# On the biaxial strain in the (100) plane required for a given strain normal to the plane of Ga2O3 (C2/m)

Which biaxial strain in the (100) plane brings the strain normal to the plane of Ga2O3 (C2/m) to 1.2 %, within 0.3 %? Calculations with PET-OMat-S in UPET 0.3.1 can answer this. The available settings are limited to -2.4, -1.2, +1.2 and +2.4 %, so the answer has to be taken from among these.

At +1.2 %, the calculation gives -1.4 %.

Because a crystal that is stretched in a plane usually gets thinner across it, and the current value is too low, the appropriate next step is -1.2 %. The run there gives 1.4 %.

With the result inside the tolerance, the search stops at this point.